## A search over crystals of space group Pm for a chosen value of volume per atom

Our task is to find, among 10 crystals of space group Pm, a crystal whose volume per atom is 28.0 Å³, within 0.7 Å³. Each candidate is calculated in turn with PBE, using VASP.

For every candidate the mean atomic mass is known beforehand, and we list it below.

<table>
<tr><th>candidate</th><th>mean atomic mass (u)</th></tr>
<tr><td>Ga4PN3</td><td>44.0</td></tr>
<tr><td>Rb16H</td><td>80.5</td></tr>
<tr><td>MgSnO2</td><td>43.8</td></tr>
<tr><td>Mg3CdSe4</td><td>62.7</td></tr>
<tr><td>In8H</td><td>102.2</td></tr>
<tr><td>AlN</td><td>20.5</td></tr>
<tr><td>La3YO6</td><td>60.2</td></tr>
<tr><td>AlSi11N15</td><td>20.2</td></tr>
<tr><td>Sn4Se3S</td><td>93.0</td></tr>
<tr><td>HfMoTe6</td><td>130.0</td></tr>
</table>

Earlier results for crystals of space group Pm show that those with a higher mean atomic mass mostly have a larger volume per atom. We use this to guide the choice. Our first candidate, Mg3CdSe4, has a volume per atom of 21.8 Å³. Too low, then, and so the next candidate should have a higher mean atomic mass. We take Sn4Se3S (93.0 u) and find 27.7 Å³. This is the crystal we were looking for, and the search ends here after two runs.